The search concerns 15 crystals that contain scandium, and the goal is a maximum zone-centre phonon frequency without LO shift of 307 cm⁻¹, within 20 cm⁻¹. With r2SCAN in VASP 6.6.1, the candidates are calculated one at a time. Earlier calculations give the volume per atom of each candidate, as listed in the following table.

| candidate | structure | volume per atom (Å³) |
|---|---|---|
| ScIn3N4 | P3m1 | 15.33 |
| ScAl | CsCl type | 19.17 |
| ScAg | CsCl type | 20.00 |
| ScAl2 | cubic Laves | 17.97 |
| ScGa3 | Cu3Au type | 16.96 |
| ScAu | CsCl type | 19.42 |
| Sc5InN6 | P4/mmm | 11.69 |
| YScN2 | I4_1/amd | 13.11 |
| Sc4GaN5 | I4/m | 11.12 |
| YScIn2N4 | P2/m | 12.86 |
| ScCu | CsCl type | 17.05 |
| Sc2AlN3 | Immm | 10.48 |
| Sc2GaN3 | I4/mmm | 10.90 |
| Sc3InN4 | P-6m2 | 13.82 |
| YSc2InN4 | P4/mmm | 12.66 |

Among crystals that contain scandium, a larger volume per atom has mostly gone together with a lower maximum zone-centre phonon frequency without LO shift in earlier results, and the search makes use of this. For Sc4GaN5, the first candidate, the calculation gives 585 cm⁻¹. With the last value too high, ScIn3N4 is taken next, as its volume per atom (15.33 Å³) is larger. The calculation yields 626 cm⁻¹. Here the rule of thumb fails, as the value for ScIn3N4 has moved away from the target. Other factors besides the volume per atom must play a part, and further candidates are needed. Being too high, the value points to a larger volume per atom. Accordingly, ScAg (20.00 Å³) is calculated next, giving 164 cm⁻¹. The linear estimate from the last two results is a volume per atom of about 18.55 Å³. Closest to this among those left is ScAl2 at 17.97 Å³, giving 473 cm⁻¹. Fitting a straight line to the last two results gives about 19.06 Å³ as the volume per atom for the target. With 19.17 Å³, ScAl is the nearest candidate left, and it comes out at 295 cm⁻¹. The crystal sought is therefore this one, found within the tolerance of the target after five runs.